A mean nearest-neighbour distance of 2.50 Å, within 0.03 Å, is wanted from one of 10 crystals of three elements. Calculations with PBEsol in CP2K 2026.2 test the candidates one after another.

The mean atomic mass is already known for each candidate.

| candidate | mean atomic mass (u) |
|---|---|
| LaOF (P4/nmm) | 58 |
| VCoSn (half-Heusler) | 76 |
| HfW2Si6 (C2/m) | 79 |
| Ge5Te3Se2 (R-3m) | 90 |
| Tl3AsS3 (R3m) | 112 |
| AlFe2Mo (Heusler) | 59 |
| TaSi2C3 (P3m1) | 46 |
| Hf2HC (R-3m) | 92 |
| TiWSe5 (I4mm) | 90 |
| La2In8Rh (P4/mmm) | 118 |

A guide for crystals of three elements: when the mean atomic mass is higher, the mean nearest-neighbour distance is mostly larger. Earlier results show this. LaOF is tried first. Its mean nearest-neighbour distance is 2.38 Å. Since the value is too low, the next candidate has a higher mean atomic mass. That is AlFe2Mo, with 59 u. Its result is 2.51 Å. The search succeeds with AlFe2Mo, at 2.51 Å, after two runs.